# Target effective electron mass in crystals of three elements

Among 11 crystals of three elements, the target is an effective electron mass of 0.43 mₑ to within 0.02 mₑ. Calculations use PBEsol in VASP and treat one candidate at a time.

For each candidate, the minimum direct gap is known from earlier calculations:

| candidate | minimum direct gap (eV) |
|---|---|
| BaSeS (Cc) | 1.017 |
| SrSb2O6 (P-31m) | 3.237 |
| LaIn2N3 (P-3m1) | 0.936 |
| SiGe3C4 (P-43m) | 1.650 |
| ZnCd3Se4 (P-43m) | 0.615 |
| RbAgO (P4/nmm) | 0.706 |
| ScBiO3 (Pnma) | 2.815 |
| Ga5As4P (R3m) | 0.621 |
| Al5B2P7 (R3m) | 1.141 |
| Na4LiF5 (R-3m) | 6.413 |
| MgCd4S5 (I-4) | 1.438 |

Earlier results show a trend for crystals of three elements. Those whose minimum direct gap is larger mostly have a larger effective electron mass, and this guides the selection. The first candidate is Al5B2P7, with an effective electron mass of 0.35 mₑ. Since the value is below the target, the next candidate has a larger minimum direct gap: SiGe3C4 at 1.650 eV, giving 0.38 mₑ. Linear estimate from the last two results: a minimum direct gap of about 2.498 eV. Nearest remaining candidate: ScBiO3 (2.815 eV). Result: 0.56 mₑ. Based on the results so far and the search rule, the wanted crystal should have a minimum direct gap between 1.650 eV and 2.815 eV. None of the untried candidates lies in this range. The closest result was that of SiGe3C4, at 0.38 mₑ.